# Choosing the biaxial strain in the (0001) plane that gives HfSnSe3S (P3m1) a wanted volume per atom

We look for the biaxial strain in the (0001) plane at which HfSnSe3S (P3m1) has a volume per atom of 25.37 Å³. A deviation of up to 0.10 Å³ is accepted. The calculations use PBE+D3(BJ) in VASP 6.6.1. The only settings that can be computed are -3, -1.5, 0, +1.5 and +3 %.

The search starts at 0 %. The result is 24.38 Å³.

The last value was too low. It is known that stretching a crystal usually gives it more volume. We therefore try +3 %. With this setting the result is 25.38 Å³. With 25.38 Å³ at +3 %, the target is met. The search took two runs.